We have 15 crystals that contain strontium. We look for one with a shear modulus of 20 GPa, within 3 GPa. Each candidate is calculated separately with MACE-MPA-0, using MACE.

Each candidate's mean nearest-neighbour distance is known from earlier calculations and is shown in the table.

```
candidate             structure  mean nearest-neighbour distance (Å)
Sr3GeTe                    P3m1                               3.2924
SrCaSn2O6                 Fm-3m                               2.2136
Sr2ZrHfO6                  P4/m                               2.2027
SrEuGa8                    C2/m                               2.7351
SrCaAl4Si4                 P2/m                               2.6305
BaSrTaInO6               I4/mmm                               2.1873
Sr2HfSnO6                  C2/m                               2.1688
Ba2SrCaTi4O12            I4/mmm                               2.1407
SrCaO2                     Pnma                               2.3757
Rb3Sr                Cu3Au type                               4.8624
Sr3Rh2O7                 I4/mmm                               2.1460
SrNbO3         cubic perovskite                               2.2083
Sr2SiGeO6                 Fm-3m                               2.0105
SrTi2SnO6                 Fm-3m                               2.1360
SrLiNb2O6                  Cmmm                               2.1368
```

Earlier results for crystals that contain strontium show that those with a larger mean nearest-neighbour distance mostly have a lower shear modulus. We use this to choose the next candidate.

1. We start with SrTi2SnO6. The result is 97 GPa.
2. The value is above the target. The next candidate should have a larger mean nearest-neighbour distance. We take Sr3GeTe, whose mean nearest-neighbour distance is 3.2924 Å. The result is 11 GPa.
3. The result lies below the target. So we turn to SrEuGa8, which has a smaller mean nearest-neighbour distance of 2.7351 Å. Its value is 20 GPa.

This matches the target of 20 GPa, so this crystal is the answer.